Share of O replaced by N required for a target lattice parameter a in SiO2 (rutile)

The aim was a lattice parameter a of 4.1623 Å for SiO2 (rutile), with a tolerance of 0.0020 Å, reached by varying the share of O replaced by N. All runs were done in SIESTA 5.4.2 at the LDA level. Runs were available for 0, 6.25, 12.5 and 25 %, and only for these.

The first run, at 0 %, gave 4.1489 Å. The first run used a setting at one end of the range and gave a value that was too low. The search therefore moved to the only side left and tried 12.5 %, which gave 4.1713 Å. A straight line through the last two runs reached the target at about 7.5 %. The nearest available setting was 6.25 %, which gave 4.1611 Å. This lay close enough to 4.1623 Å, and the search was ended after three runs.